## Finding the strain along [010] under uniaxial stress at which TiSi2O6 (C2) reaches a target volume per atom

For TiSi2O6 (C2), we look for the strain along [010] under uniaxial stress that brings the volume per atom to 14.604 Å³, allowing a deviation of 0.030 Å³, and we do so by running PBEsol calculations in VASP 6.6.1. In answering this, we are restricted to the settings at which a run can be made, namely -2, -1, 0, +1 and +2 %.

We begin at 0 %, where the calculation yields 14.748 Å³.
So far the result is too high. Physics tells us that stretching a crystal usually gives it more volume, and following that hint we move to -1 %, where the value comes out at 14.591 Å³.
That falls within the tolerance, so no further runs are needed, and the search is complete after two runs.